Here the aim was a mean nearest-neighbour distance of 2.67 Å, within 0.01 Å, among 12 crystals that contain mercury. Each candidate was calculated in turn at the SevenNet-0+D3(BJ) level in SevenNet.

Each candidate's mean atomic mass, known in advance, appears in the table below.

```
candidate,mean atomic mass (u)
CdHg2S3 (P3m1),102
CdHg5S6 (Pm),109
Li2HgGeO4 (C222_1),44
CdHg5SeS5 (Pm),113
Hg5SeS4 (Imm2),121
Zn2HgSeS2 (Imm2),79
HgBr (I4/mmm),140
CdHg4Se5 (I-4m2),131
CdHgTeS (P3m1),118
MgHg3Se4 (Pm),118
K2HgF4 (I4/mmm),51
Zn2CdHgTe2Se2 (Cmm2),107
```

The choice of the next candidate was based on earlier results for crystals that contain mercury, in which a higher mean atomic mass mostly accompanies a larger mean nearest-neighbour distance. The first candidate, K2HgF4, gives a mean nearest-neighbour distance of 2.35 Å. The result falls short of the target. Moving to a higher mean atomic mass, we calculated CdHg2S3 (102 u) and obtained 2.55 Å. From the last two results, a straight line meets the target at a mean atomic mass of roughly 133 u. Among those left, CdHg4Se5 is nearest with 131 u, and its result is 2.67 Å. Accordingly, this is the crystal being sought, found after three runs.